We look for the biaxial strain in the (001) plane at which the mean nearest-neighbour distance of NaAlH4 (I4_1/a) equals 1.7545 Å, allowing a tolerance of 0.0010 Å. The answer comes from calculations with PET-OMAD-S in UPET. Calculations are available only at the following settings: -4.5, -3, -1.5 and 0 %.

At −4.5 %, the starting point, the result is 1.7363 Å.

Because stretching a crystal usually moves its atoms apart, a result that is too low tells us which side to search on. The next run uses −3 % and gives 1.7452 Å.

The last two results, joined by a straight line, reach the target at about −1.4 %. Taking the nearest available setting, −1.5 %, gives 1.7542 Å.

The value is within the tolerance, which completes the search after three runs.

The complete set of runs described here is given in the table that follows, in chronological order.

```json
[
  {"strain (%)": -4.5, "mean nearest-neighbour distance (Å)": 1.7363},
  {"strain (%)": -3, "mean nearest-neighbour distance (Å)": 1.7452},
  {"strain (%)": -1.5, "mean nearest-neighbour distance (Å)": 1.7542}
]
```